This search looks for the pressure that gives MgAu (CsCl type) a density of 10.2 g/cm³ ± 0.1 g/cm³. The runs are made with PW91 in GPAW 26.7.0. Runs are possible only at 0, 5, 10 and 15 GPa.

The search begins at 15 GPa, which gives 11.6 g/cm³. So far the value is too high. It is known that pressure raises the density. This points to 5 GPa as the next setting. The result is 10.7 g/cm³. The linear estimate from the last two runs is about -0.6 GPa. The next run uses the nearest available setting, 0 GPa, and gives 10.2 g/cm³. This is within the tolerance. The search ends.